The question addressed here is which biaxial strain in the (001) plane gives NaCrO2 (C2/m) a maximum atomic spin moment of 2.82 μB, with a tolerance of 0.01 μB. The answer is obtained from PBE+U calculations in SIESTA. The geometries were taken from an earlier relaxation carried out with PBEsol. Calculations are available only at the following settings: -3, -1.5, 0, +1.5 and +3 %.

An initial calculation at +3 % yields 2.84 μB. At the extreme setting used first, the computed value is too high. The remaining settings lie on a single side, and 0 % is taken next. It gives 2.80 μB. On a linear estimate from the last two runs, the target lies near +1.5 %. The closest setting available is +1.5 %, and the result there is 2.82 μB. This result is within the tolerance, and the search ends after three runs.